### Selecting from crystals of space group P2/m by formation energy

The aim is to find, among 12 crystals of space group P2/m, one with a formation energy of −1.9312 eV/atom (tolerance 0.0800 eV/atom). Candidates are calculated one by one using PBE in VASP 6.6.1. For reference, the mean atomic mass of every candidate is given below.

| candidate | mean atomic mass (u) |
|---|---|
| TaNbRe2 | 162 |
| TaW | 182 |
| Zr3GeO8 | 40 |
| NiAgAu2Sn4 | 129 |
| CoNiIrRuSi8 | 53 |
| Sc7InN8 | 34 |
| BaSrBi4O12 | 70 |
| NbMo3O8 | 42 |
| In6CoCu2Au3 | 122 |
| Li4Mg2ZnCdAg8 | 70 |
| Ni3CuAg3AuSn4 | 103 |
| Ir3WO8 | 74 |

For crystals of space group P2/m, earlier results link a higher mean atomic mass to a higher formation energy in most cases, so candidates were chosen with this in mind.

The first candidate is Li4Mg2ZnCdAg8, with a formation energy of −0.2139 eV/atom. With the result too high, the next choice is Zr3GeO8, which has a lower mean atomic mass (40 u). The calculation gives −2.9202 eV/atom. Taking the last two results as points on a straight line places the target at a mean atomic mass near 51 u. With 53 u, CoNiIrRuSi8 is the nearest remaining candidate. It gives −0.4082 eV/atom. Draw a straight line through the last two results. It reaches the target near a mean atomic mass of 45 u. The closest remaining candidate is NbMo3O8 (42 u), and it gives −1.9708 eV/atom. The result lies within the tolerance, which makes this the crystal being looked for.